The aim is to locate the uniaxial strain along z for which the pressure of SiC (wurtzite) comes to 7.0 GPa within 0.3 GPa, using PBE in the unnamed code. Runs are only possible at -3, -2.4, -1.8, -1.2 and -0.6 %, so the answer has to come from one of those settings.

The first run, at -2.4 %, gives 5.4 GPa. The value so far is too low, and since stretching a crystal lowers the pressure in it, the next setting to try is -3 %, which gives 6.8 GPa. The result is within the tolerance, which ends the search after two runs.